For Cu5AuSn6 (P-3m1), the strain along [0001] under uniaxial stress is varied until the volume per atom equals 19.17 Å³ within 0.02 Å³. Each run is an r2SCAN calculation in VASP. The set of permitted settings is -1.5, -0.75, 0, +0.75 and +1.5 %. Runs outside this set are not possible.

A first calculation at -0.75 % returns 19.25 Å³. Status: too high. Because stretching a crystal usually gives it more volume, the search moves to -1.5 %, which yields 19.18 Å³. The result meets the target of 19.17 Å³ within tolerance. The search ends after two runs.